Finding the biaxial strain in the (0001) plane that gives NbVCN (P3m1) a chosen mean nearest-neighbour distance

For NbVCN (P3m1), the question is which biaxial strain in the (0001) plane gives a mean nearest-neighbour distance of 2.1289 Å within 0.0030 Å. It is answered with SCAN calculations, run in VASP. Calculations can be run only at the settings -3, -1.5, 0, +1.5 and +3 %, so the answer has to be taken from among these values.

The first run, at 0 %, gives 2.1114 Å.

It is known that stretching a crystal usually moves its atoms apart. As the value obtained so far is too low, the search moves to +1.5 %, and the result there is 2.1275 Å.

This is close enough to the target to fall within the tolerance, and the search finishes with two runs.